To find a crystal with a density of 8.463 g/cm³ (tolerance 0.200 g/cm³) among 14 crystals of space group Amm2 that contain silicon, we calculated candidates individually with PBE in VASP 6.6.1. The mean atomic mass of each candidate is already known and listed below.

```
candidate    mean atomic mass (u)
WMoSi3Ge                       73
ScNbSi4                        42
Pd4Pt2Si3                     100
HfTi4Nb5Si6                    63
CoPd5Si2Ge                     80
Hf3CoNiSi3                     92
Si2Sn3C3                       56
HfTa3Si8                       79
NbWSi4                         65
ZrTi3Si8                       38
Y2Al2SiGe                      55
Si5Ge2Sn                       51
Ta2SiGe3                      101
ZrHf2SiO8                      50
```

Guided by earlier results for crystals of space group Amm2 that contain silicon, candidates were chosen on the basis that a higher mean atomic mass mostly goes with a higher density among them. With ScNbSi4 as the first candidate, the density is 4.386 g/cm³. The result falls short of the target. Moving to a higher mean atomic mass, we calculated WMoSi3Ge (73 u) and obtained 8.590 g/cm³. The search among crystals stopped here, with the sought crystal identified after two runs.